For ZnS (zinc blende), which strain along [111] under uniaxial stress gives a mean nearest-neighbour distance of 2.285 Å within 0.001 Å? Calculations with LDA in Quantum ESPRESSO answer this. We can run at -2, -1, 0, +1 and +2 % and at no other setting.

We begin at 0 % and get 2.292 Å. Current result: too high. From physics, stretching a crystal usually moves its atoms apart. So the search moves to -2 %. Result: 2.277 Å. The last two points, joined by a straight line, hit the target near -0.9 %. Next run: -1 %. Result: 2.285 Å. The target was 2.285 Å. This result is within the tolerance, so the search stops.